Using VASP with LDA+U, runs for Hf3VS8 (P-3m1) at different values of biaxial strain in the (0001) plane are made until the maximum atomic spin moment comes within 0.009 μB of 1.670 μB. Relaxation of the structures was done separately, with rVV10, ahead of these runs. Available settings for the runs: -2, -1, 0, +1 and +2 %, and no others.

The search starts at +1 %, which gives 1.799 μB. Above target so far. To find out which way to go, the next run is at +2 % and gives 1.815 μB. That step went the wrong way, so the next run is on the other side, at 0 %. It gives 1.770 μB. That step went the right way but not far enough, so the next run goes further, to -2 %. It gives 1.636 μB. Bracketed by -2 % and 0 %. Next is -1 %, which sits between them, with 1.670 μB. Close enough to 1.670 μB. Done after five runs.